We look for a crystal among 12 crystals that contain titanium with a formation energy of -0.56 eV/atom, to within 0.10 eV/atom. Each candidate is calculated separately, using PBE in Quantum ESPRESSO. We start from the mean nearest-neighbour distance of the candidates, taken from earlier calculations and collected in the table below.

```
candidate	mean nearest-neighbour distance (Å)
Ba2HfTiO6 (Fm-3m)	2.197
TiW (P4/mmm)	2.678
Ti2PdPtSi2 (Pmn2_1)	2.490
Zr4HfTi3Si8 (Pm)	2.558
MgTiHg6 (P-6m2)	3.004
SrTiSnPbO6 (R3m)	2.127
NaTi2BiO6 (P4mm)	1.958
TiMo5 (P2/m)	2.708
ZrTiNb2O8 (I-42m)	1.967
Hf2Ti2C3N (R3m)	2.216
CaTi2PbO6 (P4mm)	1.975
Ti4InSbC2 (P-6m2)	2.351
```

For crystals that contain titanium, earlier results suggest that the formation energy is mostly higher when the mean nearest-neighbour distance is larger. The choice of candidates follows this trend. First up is SrTiSnPbO6, with a result of -2.23 eV/atom. Too low, so we choose a larger mean nearest-neighbour distance. The next candidate is TiW (2.678 Å), which gives 0.15 eV/atom. Fitting a straight line to the last two results places the target at a mean nearest-neighbour distance of about 2.514 Å. Ti2PdPtSi2, at 2.490 Å, is the closest of those left, and its result is -0.93 eV/atom. A linear estimate based on the last two results points to a mean nearest-neighbour distance of about 2.554 Å. The nearest candidate still available is Zr4HfTi3Si8, with 2.558 Å. It gives -0.85 eV/atom. At this point the search has run out of useful candidates. Based on what we have computed and on the rule we followed, the wanted crystal should have its mean nearest-neighbour distance somewhere between 2.558 Å and 2.678 Å. None of the remaining candidates does. The closest we came was Zr4HfTi3Si8, with -0.85 eV/atom.